For Sn3N4 (P6_3/m), we look for the share of Sn replaced by Ge that brings the mean nearest-neighbour distance to 2.0086 Å, to within 0.0100 Å, using SevenNet-l3i5 calculations in SevenNet. The available settings are limited to 0, 16.7, 66.7, 83.3 and 100 %.

The first run, at 66.7 %, gives 1.8825 Å.

The result falls short of the target. To see which way to go, a second run at 83.3 % follows, giving 1.8668 Å.

The result moved the wrong way, so 16.7 %, on the other side, comes next. It gives 2.0027 Å.

That is within tolerance of the target, so the search stops here after three runs.